Finding the biaxial strain in the (0001) plane that gives Tl (hcp) a chosen Fermi velocity

For Tl (hcp) I look for the biaxial strain in the (0001) plane at which the Fermi velocity comes to 10.38 ×10⁵ m/s, within 0.02 ×10⁵ m/s, using PBE calculations in VASP. For this question I work with the settings -1, -0.5, 0, +0.5 and +1 % only, because those are the ones at which a run can be done.

Starting at 0 %, I find 10.51 ×10⁵ m/s.

The value is too high. With only one run I cannot yet tell in which direction to move, so I make a second run at −0.5 %, which gives 10.63 ×10⁵ m/s.

A linear estimate based on the last two runs points to about +0.54 %. At +0.5 %, the nearest available setting, the result is 10.39 ×10⁵ m/s.

That meets the target: at +0.5 % the value is 10.39 ×10⁵ m/s, and it took three runs.